### Selection among crystals of space group P1 that contain sulfur by Debye temperature

Which of the 10 crystals of space group P1 that contain sulfur has a Debye temperature of 285 K, to within 3 K? Calculations with PET-MAD-S 1.6 in UPET 0.3.1 answer this, taking one candidate at a time.

For each candidate, the mean nearest-neighbour distance is available from earlier calculations. The values are these:

| candidate | mean nearest-neighbour distance (Å) |
|---|---|
| Mg4Ga2Ag2Se3S5 | 2.382 |
| Cu3SbS4 | 2.290 |
| Ba2SeS3 | 2.522 |
| CdCu2GeS4 | 2.295 |
| AlGaCu2SeS3 | 2.295 |
| AlTlCu2SeS3 | 2.338 |
| ZrZnCu2Se3S | 2.357 |
| CdCu2SnSe2S2 | 2.376 |
| ScAlCu2SeS3 | 2.311 |
| AlInCu2SeS3 | 2.322 |

In earlier results for crystals of space group P1 that contain sulfur, the Debye temperature mostly falls as the mean nearest-neighbour distance rises: a larger mean nearest-neighbour distance goes with a lower Debye temperature. The candidates are chosen accordingly. AlGaCu2SeS3 is calculated first. Its Debye temperature is 338 K. The value is above the target, which calls for a larger mean nearest-neighbour distance. Mg4Ga2Ag2Se3S5, at 2.382 Å, gives 259 K. From a straight line through the two latest results, the mean nearest-neighbour distance sought is about 2.353 Å, so ZrZnCu2Se3S, whose mean nearest-neighbour distance of 2.357 Å is nearest among those remaining, is calculated next. It gives 217 K. Deviation: the result for ZrZnCu2Se3S lies further from the target, although its mean nearest-neighbour distance suggested otherwise. The mean nearest-neighbour distance is not decisive by itself. The search is continued. Since the value lies below the target, ScAlCu2SeS3 is chosen for its smaller mean nearest-neighbour distance of 2.311 Å. It yields 285 K. This is the crystal sought. The search is complete after four runs.